Films with (110) faces that contain copper: selection by work function

Question: which of 15 films with (110) faces that contain copper has a work function of 4.328 eV, within 0.020 eV? The work function is calculated with PBE in VASP, one candidate at a time.

Earlier calculations give the following values of the mean nearest-neighbour distance for the candidates.

```
candidate,crystal structure,film,mean nearest-neighbour distance (Å)
Al2CuRu(110),Cmme,4.3 Å,2.4986
MgCuSn(110),half-Heusler,4.4 Å,2.6334
CoNiCu(110),I4mm,7.1 Å,2.4227
Al2GaInCu2(110),–,"9 Å, Ga at the surface",2.5213
Al3InCu2(110),Fmm2,4.3 Å,2.5295
TiCoCu2(110),Pmmm,8.7 Å,2.4101
Al2Cu(110),antifluorite,10.2 Å,2.5025
ScCu(110),CsCl type,4.6 Å,2.6190
AlCoCu(110),half-Heusler,9.8 Å,2.3741
AlNiCu(110),half-Heusler,9.9 Å,2.3764
Al2NiCu2Ag(110),P4mm,6.4 Å,2.5193
ScInCu2(110),Heusler,6.8 Å,2.7615
Al2NiCu(110),P4/mmm,6.2 Å,2.4966
CuSe2(110),Pa-3,8.7 Å,2.4116
CoNi2Cu(110),P4mm,7.1 Å,2.4337
```

Earlier results for films with (110) faces that contain copper show that those with a larger mean nearest-neighbour distance mostly have a smaller work function. This guides the choice of candidates. The search begins with Al2NiCu(110), for which the calculated work function is 4.630 eV. This is too high, so a crystal with a larger mean nearest-neighbour distance is next: ScCu(110), with a mean nearest-neighbour distance of 2.6190 Å. It gives 3.467 eV. By a linear estimate, the target corresponds to a mean nearest-neighbour distance of roughly 2.5284 Å. Of those left, Al3InCu2(110), at 2.5295 Å, is the closest and yields 4.317 eV. With a deviation from 4.328 eV inside the tolerance, this crystal is the one sought.